We searched for the biaxial strain in the (0001) plane at which AlGaIn2O6 (R3) had a density of 6.568 g/cm³, allowing a deviation of 0.020 g/cm³. All runs used PBE+D3(BJ) in VASP. We restricted ourselves to -4.5, -3, -1.5 and 0 %, because no calculations could be carried out at any other setting.

Our first run was at 0 %. It gave 6.340 g/cm³. We were too low at this stage. Since stretching a crystal usually lowers its density, we moved to −1.5 %, on the side that should correct this. That run gave 6.450 g/cm³. We drew a straight line through the last two results. It crossed the target at about −3.1 %, so we ran the nearest available setting, −3 %, and got 6.561 g/cm³. That was close enough, and the search ended here.